Selection of a crystal with a given mean nearest-neighbour distance from crystals that contain boron

Which of 10 crystals that contain boron has a mean nearest-neighbour distance of 2.44 Å, within 0.04 Å? The mean nearest-neighbour distance is calculated with MACE-MPA-0 in MACE, one candidate at a time. Each candidate is listed with its mean atomic mass, which is known beforehand.

| candidate | structure | mean atomic mass (u) |
|---|---|---|
| Ta2B | I4/mcm | 124 |
| AlIn2BSb4 | Cm | 94 |
| Ga3InB | Pm-3m | 67 |
| B6O | R-3m | 12 |
| AlGaB4N6 | Pm | 19 |
| B2SbAs | R3m | 55 |
| AlB2N3 | P3m1 | 15 |
| TaMo2B6 | P6/mmm | 49 |
| B2O3 | Cmc2_1 | 14 |
| LaB5P | P4mm | 32 |

Earlier results for crystals that contain boron show that a higher mean atomic mass mostly goes with a larger mean nearest-neighbour distance. This is used to guide the choice of candidates.

The search is begun with B6O, for which 1.57 Å is obtained.

The value falls short of the target. Next, Ga3InB is chosen for its higher mean atomic mass (67 u), and 2.43 Å is obtained.

This is the crystal that was sought, and the search ends after two runs.